Target: a density of 7.946 g/cm³ ± 0.020 g/cm³ for Co2AsP (Pmc2_1). The setting varied is biaxial strain in the (001) plane, and each run is a PET-MAD-S 1.6 calculation in UPET. The available settings are limited to -3.6, -2.4, -1.2 and 0 %.

The search begins at 0 %, which yields 7.625 g/cm³. It is known that stretching a crystal usually lowers its density. As the value at this point was too low, −2.4 % was chosen next and returned 7.834 g/cm³. The last two runs, joined by a straight line, point to about −3.7 %. Taking the nearest available setting, −3.6 %, gives 7.939 g/cm³. The value is accepted, being within the tolerance, and the search ends.